One candidate at a time, PBE calculations in the unnamed plane-wave code give the band gap of 15 crystals that contain gallium, until one reaches 0.5 eV within 0.1 eV. For every candidate, the mean atomic mass is known in advance:

| candidate | structure | mean atomic mass (u) |
|---|---|---|
| Ga2InN3 | P6_3mc | 49.4 |
| GaAgTeSe | P4/mmm | 96.0 |
| AlGa3In2N6 | C2/m | 45.8 |
| CaGa4O7 | C2/c | 35.9 |
| CaAl2Ga2O7 | P-1 | 28.8 |
| Cr2GaAuO4 | C2/m | 54.3 |
| GaTl6Sb | P-6m2 | 177.2 |
| Ga4SbAs2P | Pmm2 | 72.7 |
| Ga2P3H3O9 | P6_3/m | 22.3 |
| GaNi5Hg4 | P4/m | 116.6 |
| LaGaB2O6 | R3 | 32.6 |
| GaIn2BSb4 | Pm | 99.7 |
| AlGa3P4 | P-4m2 | 45.0 |
| AlGa3P4 | P-43m | 45.0 |
| Sc3Al2GaN6 | R3 | 28.5 |

Previous work on crystals that contain gallium shows that their mean atomic masses and band gaps mostly move in opposite directions, which guides the selection.

1. First comes GaAgTeSe, whose band gap is 0.0 eV.
2. This is too low, so a crystal with a lower mean atomic mass is next: Ga4SbAs2P, with 72.7 u. It gives 0.0 eV.
3. The last value is too low. A lower mean atomic mass points to Cr2GaAuO4, at 54.3 u, which gives 0.0 eV.
4. Too low. The next candidate should have a lower mean atomic mass, so we take AlGa3P4 (P-4m2) (45.0 u). Its result is 1.6 eV.
5. A straight line through the last two results puts the target at a mean atomic mass of about 51.4 u. Of the remaining candidates, Ga2InN3 comes nearest, with 49.4 u, and it gives 0.5 eV.

This result lies within the tolerance, which identifies the crystal being searched for.